Search among crystals that contain zinc for a target elastic constant C33

Sought: one of 12 crystals that contain zinc with an elastic constant C33 of 81.26 GPa, within 2.00 GPa. Candidates are calculated one at a time with PET-OMAD-S in UPET 0.3.1. Earlier calculations give the mean nearest-neighbour distance for each candidate, as follows.

```
candidate      structure  mean nearest-neighbour distance (Å)
BaZnGaPt             R3m                                2.738
Zn4BeS5            I-4m2                                2.260
Zn2CdHg3Se3S3       P31m                                2.440
MgZn2N2            P-3m1                                2.081
ZnCd4HgTe4Se2       P3m1                                2.694
Zn2InAuSe4         I-42m                                2.490
Zn2CdS3             P3m1                                2.348
SrZn2Ag2          I4/mmm                                2.717
ZnAlGaSe4            I-4                                2.416
La2ZnNiS6            R-3                                2.413
La2ZnAgSb4         P-4m2                                3.014
Mg2Zn2TeS3          P3m1                                2.420
```

Earlier results for crystals that contain zinc show that a larger mean nearest-neighbour distance mostly goes with a lower elastic constant C33. This guides the choice of candidates. First candidate: ZnAlGaSe4. Its elastic constant C33 comes out as 68.14 GPa. The result lies below the target, so Zn2CdS3 is tried next, as its mean nearest-neighbour distance is smaller (2.348 Å). It gives 129.70 GPa. Drawing a straight line through the two most recent results points to a mean nearest-neighbour distance of roughly 2.402 Å. Among the candidates left, La2ZnNiS6 lies closest, at 2.413 Å, and its calculation returned 82.52 GPa. The result is within the tolerance. This crystal is the one sought, found after three runs.